To find which of 10 crystals of space group Cm reaches a minimum direct gap of 0.7 eV within 0.1 eV, we ran HSE06@PBE calculations in GPAW 26.7.0, one candidate at a time. The structures used here had been relaxed beforehand with PBE+D3(BJ).

For each candidate, the mean atomic mass was known beforehand:

| candidate | mean atomic mass (u) |
|---|---|
| Al2SeS | 41.25 |
| Ga7InSe4S4 | 65.44 |
| Bi5SbTe5Se4 | 141.37 |
| BiSbTe2S | 123.60 |
| Mo4Se5S3 | 72.90 |
| Ga3In3Se4S2 | 77.80 |
| ZrSnSe3S | 79.82 |
| Ga5In3TeSe7 | 85.84 |
| In2SbBr | 107.83 |
| In4TeSeS2 | 91.25 |

The choice followed earlier results for crystals of space group Cm, in which a higher mean atomic mass was mostly accompanied by a smaller minimum direct gap.

A first calculation for Ga3In3Se4S2 gave 1.2 eV. Since the result was too high, we chose In2SbBr, with a higher mean atomic mass (107.83 u). Its result was 0.7 eV. It was within the tolerance, so this crystal was the one sought and the search stopped.